## Screening crystals that contain vanadium for a given formation energy

Target: a formation energy of -2.91 eV/atom, within 0.10 eV/atom, among 14 crystals that contain vanadium. Candidates are computed one by one using PBEsol in the unnamed plane-wave code.

Known values of the mean atomic mass for the candidates:

| candidate | structure | mean atomic mass (u) |
|---|---|---|
| LaYV2O8 | I-4 | 38.14 |
| V3Mn3Si2 | Pm | 46.73 |
| VWCN | P3m1 | 65.20 |
| HfVGe2 | P4/mmm | 93.67 |
| TiVMo2O8 | P-1 | 34.89 |
| V3PbO8 | Cmmm | 40.67 |
| V8Pt | I4/mmm | 66.96 |
| HfTi2VSi8 | Cm | 45.82 |
| Sr3V2O8 | R-3m | 37.90 |
| V4In2BO | P-3m1 | 57.53 |
| Ti2VWO8 | Cm | 38.21 |
| VMoSiC | P3m1 | 46.75 |
| HfVB2 | P4/mmm | 62.76 |
| VPbO2 | R-3m | 72.53 |

For crystals that contain vanadium, earlier results mostly pair a higher mean atomic mass with a higher formation energy, and this guides the search.

The search begins with HfVB2, at -0.31 eV/atom. Too high. Next is Sr3V2O8, with the lower mean atomic mass of 37.90 u, giving -2.93 eV/atom. The target, -2.91 eV/atom, is met within tolerance, so the search ends with this crystal after two runs.